Our task is to find the share of Sc replaced by In at which YSc2AlN4 (R3m) has a lattice parameter c of 31.335 Å, within 0.010 Å. We shall do this by running PET-MAD-S 1.6 calculations in UPET. We are limited to a fixed set of settings here, namely 0, 25, 50, 75 and 100 %, so no other values can be chosen.

The first run, at 75 %, gives 31.374 Å.

Too high, then. One run alone does not show the direction, so we also run at 25 %, which gives 31.143 Å.

With the target bracketed by 25 % and 75 %, the next setting is 50 %, which gives 31.338 Å.

That is close enough to the target of 31.335 Å, and we can stop.

An interpolation between the runs suggests that exactly 31.335 Å lies at about 49.6 %.